**Tuning the mean nearest-neighbour distance of CsLaZr2O6 (Amm2) by strain along [010] under uniaxial stress**

This brief looks for the strain along [010] under uniaxial stress at which CsLaZr2O6 (Amm2) has a mean nearest-neighbour distance of 2.2098 Å, to within 0.0005 Å. The calculations use PBE and are run with the unnamed code. For reference, the available settings are -3, -2, -1 and 0 %, and no others.

We begin at 0 %, which gives 2.2128 Å. The current value is too high. From physics, stretching a crystal usually moves its atoms apart, so the search steps to -1 %. This gives 2.2099 Å. That is close enough to the target of 2.2098 Å, and the search stops here.